Locating a target formation energy among crystals of space group Imm2 that contain phosphorus

Which of 11 crystals of space group Imm2 that contain phosphorus has a formation energy of -0.623 eV/atom, within 0.020 eV/atom? The formation energy is calculated with MACE-MPA-0 in MACE for one candidate at a time.

The table below lists the volume per atom of each candidate, taken from calculations made earlier.

| candidate | volume per atom (Å³) |
|---|---|
| Ta2AsP | 16.5 |
| AlGa4AsP4 | 21.4 |
| Ga5As4P | 23.0 |
| Al3P2N | 16.7 |
| Sn2Pb4P2O13 | 12.9 |
| Al4GaIn2P7 | 22.3 |
| Al3In2P5 | 22.9 |
| Ta3As2P | 16.8 |
| Al3SbP2 | 23.3 |
| B3SbP2 | 13.8 |
| NbVP2 | 14.5 |

For crystals of space group Imm2 that contain phosphorus, previous results indicate that the formation energy is mostly higher where the volume per atom is larger. The search uses this to select candidates.

The calculation for the first candidate, Al3In2P5, yields -0.453 eV/atom.

The value exceeds the target, so the search moves to a smaller volume per atom, taking AlGa4AsP4 (21.4 Å³). Its result is -0.447 eV/atom.

With AlGa4AsP4, the value moved away from the target instead of toward it. Evidently the volume per atom is not the only factor, and the search goes on. To bring the value down, a crystal with a smaller volume per atom is needed. Ta3As2P, with 16.8 Å³, gives -0.619 eV/atom.

It is thus the crystal that was looked for.